What pressure gives WMoS4 (C2/m) the wanted band gap

I search for the pressure that gives WMoS4 (C2/m) a band gap of 0.783 eV (tolerance 0.020 eV), calculating with r2SCAN+rVV10 in the unnamed plane-wave code. Before these calculations I had relaxed all crystal structures with PBE+D3(BJ). Runs are possible at 0, 1.5, 3 and 6 GPa only, so I have to work with those points.

Run 1, at 0 GPa, gives 0.897 eV. The first run already sat at an end of the available settings and gave a value that is too high. Only one direction is left to try. I took 3 GPa, which gives 0.705 eV. Taking the last two points as a straight line puts the target at roughly 1.8 GPa, so I go to 1.5 GPa, the nearest setting. It gives 0.790 eV. That is inside the tolerance, and I need no further runs.